Among 11 crystals of four elements, we look for a volume per atom of 30.697 Å³, within 0.800 Å³. One candidate at a time, SCAN calculations in VASP 6.6.1 give the volume per atom. The table lists the mean atomic mass of each candidate, which is already known.

```
candidate           mean atomic mass (u)
ScAlIn2O6 (Cm)                      39.8
CsLuCdSe3 (Cmcm)                   109.5
AlGa3In2N6 (Cm)                     45.8
BaCaZr2O6 (Amm2)                    45.6
MgZnCd2O4 (Amm2)                    47.3
Cs2NaSbCl6 (Fm-3m)                  62.3
MgCdGe2As4 (I-4)                    72.7
Zr2HfTiN2 (Amm2)                    72.8
HfTiCrN3 (I4mm)                     53.4
TiTaNb2C2 (P3m1)                    73.1
BaSrHf2O6 (Fm-3m)                   67.8
```

For crystals of four elements, earlier results link a higher mean atomic mass to a larger volume per atom in most cases, and we pick candidates accordingly. For AlGa3In2N6, the first candidate, we get 12.504 Å³. The value falls short, and CsLuCdSe3 (mean atomic mass 109.5 u, which is higher) comes next, giving 30.941 Å³. This crystal matches the target of 30.697 Å³, and the search ends.